Identification of a crystal with a given change in volume per atom among aluminium-doped crystals that contain oxygen

The question addressed was which of 9 aluminium-doped crystals that contain oxygen attains a change in volume per atom of 3.2 %, within 0.1 %. The change in volume per atom was calculated successively for single candidates, using PBE with Quantum ESPRESSO. Values of distance to the site's neighbours from earlier calculations are collected below for all candidates.

| candidate | crystal structure | defect | mean distance to neighbours (Å) |
|---|---|---|---|
| ZrHfGe2O8 | I-4 | Al-doped, cell of 24 atoms | 1.815 |
| Y2Si3N4O3 | P-42_1m | Al-doped, cell of 48 atoms | 1.868 |
| Mg2GeSnO6 | R3 | Al-doped, cell of 40 atoms | 1.956 |
| ZrTiO4 | Pmn2_1 | Al-doped, cell of 24 atoms | 1.874 |
| ZnGa2O4 | spinel | Al-doped, cell of 28 atoms | 1.949 |
| SiO2 | I-42d | Al-doped, +1% biaxial strain in the (001) plane, cell of 24 atoms | 1.740 |
| GeSnO4 | P2/c | Al-doped, cell of 24 atoms | 1.930 |
| MgZn5O6 | P3m1 | Al-doped, cell of 36 atoms | 1.818 |
| HfTiGe2O8 | I-4m2 | Al-doped, cell of 24 atoms | 1.777 |

For aluminium-doped crystals that contain oxygen, it was found earlier that the change in volume per atom is mostly smaller where the distance to the site's neighbours is larger. This trend is used in selecting candidates.

For Al-doped ZrTiO4, calculated first, the result was -1.3 %. A result below the target was obtained, so Al-doped SiO2 was selected, having a smaller distance to the site's neighbours of 1.740 Å. The calculation gave 3.2 %. This crystal is therefore the one that was sought, and the search is ended.